Among 10 crystals of space group Amm2, one is sought whose mean nearest-neighbour distance equals 2.024 Å to within 0.020 Å. Candidates are calculated in turn with BLYP, using SIESTA 5.4.2. As a guide, the table below gives the mean atomic mass, which is known for every candidate:

| candidate | mean atomic mass (u) |
|---|---|
| Ta2Ru3MoSi3 | 93.92 |
| ZrHf3O8 | 62.89 |
| SrLa4PbO8 | 69.89 |
| Hf3TiO8 | 59.28 |
| Ca2HfSnO6 | 47.34 |
| PbTiO3 | 60.61 |
| TaW3N4 | 98.56 |
| Ca2ZnPt | 85.15 |
| W2MoN3 | 84.28 |
| Hf3SnO8 | 65.18 |

Among crystals of space group Amm2, a higher mean atomic mass has generally gone together with a larger mean nearest-neighbour distance in earlier results, and the search makes use of this. For ZrHf3O8, the first candidate, the calculation yields 2.082 Å. A lower mean atomic mass is called for, as the last value was too high. For Hf3TiO8, with a mean atomic mass of 59.28 u, the calculation gives 2.015 Å. Its value lies within the tolerance, and this crystal is accordingly the one that was sought. The search required two runs.